At what biaxial strain in the (110) plane does the volume per atom of BiTe (rock salt) come to 32.86 Å³, within 0.01 Å³? The runs below, done with LDA in SIESTA 5.4.2, answer this. I should say that runs are possible at 0, +0.5, +1 and +1.5 % and at nothing in between.

At 0 %, the first calculation gave 32.59 Å³. Up to now the value is too low. It is known that stretching a crystal usually gives it more volume. Following that, the search moves on to +0.5 %, where the result is 32.65 Å³. That is an improvement, but not yet enough, so the next setting was +1 %, further in the same direction. It gave 32.74 Å³. A straight line through the last two runs reaches the target at about +1.67 %. The nearest setting available is +1.5 %, which gave 32.86 Å³. This result is close enough to 32.86 Å³, so no further runs are needed. The search took four runs in total.